Finding the strain along [001] under uniaxial stress that gives SrSnO3 (cubic perovskite) a chosen mean nearest-neighbour distance

Target: a mean nearest-neighbour distance of 2.2218 Å ± 0.0002 Å for SrSnO3 (cubic perovskite). Setting varied: strain along [001] under uniaxial stress. Method: PBE, run in Quantum ESPRESSO 7.5. Runs are possible only at the following settings: -2, -1, 0, +1 and +2 %.

First run: 0 %, giving 2.2209 Å. The result so far is too low. As stretching a crystal usually moves its atoms apart, the search moves to +1 %, which yields 2.2212 Å.

A linear estimate from the last two runs gives about +3.0 %. The next run uses the nearest setting, +2 %, and gives 2.2217 Å. That is within the tolerance. The search stops here, after three runs.